Finding the thickness of a hydrogen-capped film with (110) faces at which SiGe (zinc blende) reaches a target ionisation energy

At which thickness of a hydrogen-capped film with (110) faces does the ionisation energy of SiGe (zinc blende) come to 4.508 eV, within 0.020 eV? This was determined from PBE calculations in GPAW 26.7.0. Within this study, runs can be made at 4, 7.9, 11.9 and 15.8 Å and at no other setting.

At 7.9 Å, the initial calculation yields 4.621 eV.

A second run at 15.8 Å, made because the first value was too high and the direction not yet known, yields 4.471 eV.

Bracketed between 7.9 Å and 15.8 Å, the target was approached with a run at 11.9 Å, which gives 4.513 eV.

No further settings were tried, as this value falls within the tolerance. The search thus required three runs.